Objective: one of 14 films with (010) faces that contain silicon with a work function of 3.70 eV, to within 0.06 eV. Method: PBEsol in VASP 6.6.1, one candidate per run. Earlier calculations give the mean nearest-neighbour distance of each candidate:

```
candidate,crystal structure,film,mean nearest-neighbour distance (Å)
HfPtSi(010),Pnma,7.7 Å,2.506
LaSi(010),Pnma,5.9 Å,2.754
Ta2WMoSi8(010),Cmm2,8.0 Å,2.530
NiPtSi2(010),Pmc2_1,17.3 Å,2.316
CoNiSiGe(010),P2_1/m,9.8 Å,2.254
NiSi(010),Pmmn,13.1 Å,2.313
Ni2SiGe(010),P2_1/m,3.4 Å,2.237
Si4GeC(010),Imm2,5.4 Å,2.141
YTaSi2(010),Pmc2_1,5.3 Å,2.573
NiSi2SbP2(010),–,"11 Å, Sb at the surface",2.317
ZrHfPdPtSi2(010),Pmc2_1,15.1 Å,2.545
HfTiSi2(010),Pmc2_1,15.3 Å,2.502
Si2GeSnC2(010),Cm,5.2 Å,1.982
NiPdSi2(010),Pmmn,9.9 Å,2.352
```

Among films with (010) faces that contain silicon, previous calculations indicate that those with a larger mean nearest-neighbour distance mostly have a smaller work function, which is used to select the next candidate. Initial candidate: NiSi(010), with 4.90 eV. The next candidate, LaSi(010), has a larger mean nearest-neighbour distance of 2.754 Å, chosen because the last result was too high. Its result is 3.08 eV. From a linear fit to the last two results, the target corresponds to a mean nearest-neighbour distance near 2.604 Å. YTaSi2(010), at 2.573 Å, is calculated next: 3.47 eV. A straight line through the last two results places the target at a mean nearest-neighbour distance of about 2.466 Å. The closest remaining candidate is HfTiSi2(010) (2.502 Å), which gives 3.98 eV. The last two points, taken as linear, give a mean nearest-neighbour distance of about 2.541 Å for the target. The nearest remaining candidate, ZrHfPdPtSi2(010) with 2.545 Å, gives 3.67 eV. As this result lies within tolerance of the target value, this crystal is the one sought.